Which of 13 crystals of space group Immm has a maximum zone-centre phonon frequency without LO shift of 477.0 cm⁻¹, within 20.0 cm⁻¹? To answer this, we calculate the maximum zone-centre phonon frequency without LO shift with SevenNet-l3i5 in SevenNet, one candidate at a time.

We begin with what is already known. Earlier calculations provide the bulk modulus for every candidate, and these values are collected here.

<table>
<tr><th>candidate</th><th>bulk modulus (GPa)</th></tr>
<tr><td>HfTa3O8</td><td>246</td></tr>
<tr><td>Pb5Se4S</td><td>47</td></tr>
<tr><td>CuAg2PtSn2</td><td>77</td></tr>
<tr><td>LaCr2B6</td><td>222</td></tr>
<tr><td>Ta2CrN3</td><td>328</td></tr>
<tr><td>Hf3CN2</td><td>240</td></tr>
<tr><td>Zr2NbO6</td><td>265</td></tr>
<tr><td>NiPd2Si6</td><td>140</td></tr>
<tr><td>Sc4InN5</td><td>192</td></tr>
<tr><td>NaLi2F3</td><td>54</td></tr>
<tr><td>Hf3Mo2N5</td><td>244</td></tr>
<tr><td>ZrCo2Si6</td><td>150</td></tr>
<tr><td>Zr2HfN3</td><td>251</td></tr>
</table>

The choice is guided by earlier results for crystals of space group Immm. In these, a higher bulk modulus mostly comes with a higher maximum zone-centre phonon frequency without LO shift.

1. The search starts with Hf3CN2, which gives 615.8 cm⁻¹.
2. Too high. ZrCo2Si6, with a lower bulk modulus of 150 GPa, comes next. It yields 463.7 cm⁻¹.

Since the result lies within the tolerance of the target, this is the crystal we were searching for.